### A search over the pressure for a target lattice parameter c in CaSi2 (R-3m)

For CaSi2 (R-3m), the task is to find the pressure at which the lattice parameter c comes to 15.679 Å, give or take 0.030 Å. The runs were done with PET-MAD-S 1.6 in UPET. One thing to be aware of is that the setting cannot be varied freely. Runs are possible at 0, 1, 2 and 4 GPa and at no other values.

A first run at 0 GPa gives 15.909 Å. The current result is too high, and pressure usually shortens the lattice parameters. Putting those two together, the next setting to try was 1 GPa. It gave 15.832 Å.

That step went the right way but not far enough, so the next run is at 4 GPa, further on. It gives 15.625 Å. Since the target falls between the values at 1 GPa and 4 GPa, I tried 2 GPa, which lies in between. That gives 15.759 Å. Neither 2 GPa nor 4 GPa gives a value within the tolerance, although the target of 15.679 Å lies between their results and they are adjacent settings. The closest is 4 GPa, with 15.625 Å. A linear estimate places the target at about 3.2 GPa.